Using PBE in Quantum ESPRESSO 7.5, we look for the thickness of a film with (110) faces at which the band gap of CsCl (rock salt) comes to 4.207 eV, with a tolerance of 0.007 eV. Only the settings 7.5, 12.5, 17.5 and 22.5 Å are open to us for calculations.

The first run, at 12.5 Å, gives 4.125 eV.

This is too low, and one run does not show which way to move, so we make a second run at 7.5 Å. It gives 3.860 eV.

We are moving away from the target, so the next run uses 17.5 Å, on the other side, and gives 4.187 eV.

The last change helps but falls short, so the next run goes further, to 22.5 Å. It yields 4.205 eV.

Since the value is within the tolerance, the search ends.

Here are all the runs described above, listed from first to last:

| thickness (Å) | band gap (eV) |
|---|---|
| 12.5 | 4.125 |
| 7.5 | 3.860 |
| 17.5 | 4.187 |
| 22.5 | 4.205 |